At which biaxial strain in the (0001) plane does the isotopically pure lattice thermal conductivity at 300 K of ZnBeTeSe (P3m1) come to 24.4 W/(m K), within 0.2 W/(m K)? Calculations with PBEsol, run in VASP, are used to find out. Calculations are available only at -1.5, -0.75, 0, +0.75 and +1.5 %.

The search begins at 0 %, which gives 23.2 W/(m K). The result falls short of the target, and a second point is needed to see which way to go. At -1.5 % the value is 25.1 W/(m K). A linear estimate from the last two runs puts the target at roughly -0.95 %. The closest setting available is -0.75 %, and it gives 24.4 W/(m K). That is close enough to the target of 24.4 W/(m K), and the search stops after three runs.